# Finding the biaxial strain in the (10-10) plane that gives Si5Ge7 (P3m1) the wanted volume per atom

The question was at which biaxial strain in the (10-10) plane the volume per atom of Si5Ge7 (P3m1) reached 21.24 Å³, within 0.10 Å³. I answered it with calculations using PBEsol in VASP. Runs were possible at -3, -1.5, 0, +1.5 and +3 % and at no other settings.

The first run, at +3 %, gave 22.69 Å³. The result so far was too high, and stretching a crystal usually gives it more volume. That pointed to +1.5 % as the next setting, which gave 22.19 Å³. The last two runs, joined by a straight line, pointed to about -1.4 %. The closest setting I could use was -1.5 %, and it gave 21.24 Å³. That matched the target of 21.24 Å³ within the tolerance, so I stopped.